Target: a band gap of 3.363 eV ± 0.010 eV for HfGe2SnO8 (Cmm2). Setting varied: biaxial strain in the (001) plane. Method: HSE06@PBE, run in GPAW 26.7.0. All calculations use structures relaxed earlier with PBEsol. The accessible settings are limited to 0, +0.75, +1.5 and +2.25 %.

At 0 % the first run gives 3.604 eV. An extreme setting was tried first, and its value is too high. The search therefore moves to the remaining side, starting with +0.75 %, which yields 3.517 eV. The last two runs give a linear estimate of about +2.08 %. At +2.25 %, the nearest available setting, the result is 3.361 eV. This matches the target of 3.363 eV within the tolerance, so the search ends after three runs.